For SiGe (wurtzite), we looked for the share of Si replaced by In at which the lattice parameter c was 6.724 Å, give or take 0.020 Å. We ran LDA in Quantum ESPRESSO at one setting after another. We restricted ourselves to 0, 5.56, 12.5 and 25 %, because no calculations could be carried out at any other setting.

At 12.5 %, the first calculation gave 6.522 Å.

The result was too low. With only one point we could not know which way to go, so a second run at 0 % followed. It gave 6.391 Å.

The last two runs defined a straight line, which met the target at about 31.8 %. We chose 25 % as the nearest setting, and it gave 6.728 Å.

Since this was close enough to the target of 6.724 Å, no further runs were needed.

The runs described so far are gathered in the following table, in the order in which they were done.

| share replaced (%) | c (Å) |
|---|---|
| 12.5 | 6.522 |
| 0 | 6.391 |
| 25 | 6.728 |